### Finding the biaxial strain in the (001) plane that gives IrRe3 (I4/mmm) the wanted volume per atom

For IrRe3 (I4/mmm), we search for the biaxial strain in the (001) plane that gives a volume per atom of 14.403 Å³, within 0.030 Å³. Each run uses r2SCAN in VASP. We can run the calculations only at -2, -1, 0, +1 and +2 %.

Starting at 0 %, we obtain 14.550 Å³. The current value is too high. Physics tells us that stretching a crystal usually gives it more volume. On that basis we pick −1 % next and get 14.382 Å³. This lies within the tolerance, so the search stops here after two runs.